### Screening band gaps of crystals of space group Pmmm that contain oxygen

Goal: find, among 12 crystals of space group Pmmm that contain oxygen, a crystal whose band gap is 5.739 eV within 0.200 eV. Calculations use HSE06 in VASP 6.6.1, one candidate at a time. Relaxation of the structures was done separately, with r2SCAN, ahead of these runs.

Known mean atomic mass for all candidates:

\begin{tabular}{lr}
\hline
candidate & mean atomic mass (u) \\
\hline
HfSi2GeO8 & 36.27 \\
GeSnO4 & 42.56 \\
MgZn3O4 & 35.56 \\
Ca3MgO4 & 26.07 \\
GeSn3O8 & 46.40 \\
ZrHfSi2O8 & 37.82 \\
SiGeO4 & 27.45 \\
CaMnO2 & 31.75 \\
MgCd3O4 & 53.19 \\
Ti3GeO8 & 28.69 \\
MgHg3O4 & 86.26 \\
ZrHf3O8 & 62.89 \\
\hline
\end{tabular}

Earlier results for crystals of space group Pmmm that contain oxygen show that those with a higher mean atomic mass mostly have a smaller band gap. This guides the choice among the candidates.

The search starts with MgHg3O4, whose band gap comes out at 0.000 eV.

The result lies below the target, so the search moves to a lower mean atomic mass. Ca3MgO4, at 26.07 u, gives 5.619 eV.

Found it. This crystal meets the tolerance after two runs.